In this exercise I search 9 point defects in crystals that contain aluminium for a maximum gap near the Fermi level of 4.310 eV, within 0.100 eV, calculating one candidate at a time with r2SCAN in the unnamed plane-wave code. Here is the distance to the site's neighbours of each candidate, as known from previous calculations.

```
candidate  crystal structure                      defect  mean distance to neighbours (Å)
AlGaInSb3                 Cm  Ge-doped, cell of 36 atoms                           2.5459
Sc2AlGaN4                I-4  In-doped, cell of 32 atoms                           2.1433
AlP              zinc blende  Cl-doped, cell of 54 atoms                           2.6472
Al2O3                   Pbcn  Cd-doped, cell of 40 atoms                           2.1712
AlCuS2                 I-42d  Pb-doped, cell of 32 atoms                           2.6495
AlN                 wurtzite  Se-doped, cell of 48 atoms                           2.3208
AlAs             zinc blende  Pb-doped, cell of 54 atoms                           2.7344
LaAlO3                  R-3c  Er-doped, cell of 40 atoms                           2.6380
AlSb             zinc blende  Pb-doped, cell of 54 atoms                           2.9278
```

In earlier results for point defects in crystals that contain aluminium, the distance to the site's neighbours and the maximum gap near the Fermi level mostly move in opposite directions: a larger distance to the site's neighbours usually means a smaller maximum gap near the Fermi level. I let this guide the search.

1. The first candidate is Cl-doped AlP, and its maximum gap near the Fermi level comes out as 1.921 eV.
2. The result is below the target. I therefore choose Se-doped AlN, with a smaller distance to the site's neighbours of 2.3208 Å, and get 4.356 eV.

This is the crystal I was looking for, so the search ends after two runs.